**Which biaxial strain in the (001) plane gives HfC (rock salt) the mean nearest-neighbour distance we want?**

I want the mean nearest-neighbour distance of HfC (rock salt) to come to 2.2687 Å, within 0.0030 Å, and I search for the biaxial strain in the (001) plane that achieves this with PBE calculations in VASP 6.6.1. Keep in mind that the calculations cover just -2.4, -1.6, -0.8 and 0 %. Values in between were not computed.

Starting at 0 %, I obtain 2.3236 Å.

With the value too high, I look at what we know: stretching a crystal usually moves its atoms apart. This points me to −1.6 %, and that run gives 2.2864 Å.

Drawing a straight line through the last two results, I expect the target near −2.36 %. I run the closest available setting, −2.4 %, and get 2.2678 Å.

That is within the tolerance, which ends the search.

All runs from this section appear in the table below, in the same order as I made them.

```
strain (%)  mean nearest-neighbour distance (Å)
0                                        2.3236
−1.6                                     2.2864
−2.4                                     2.2678
```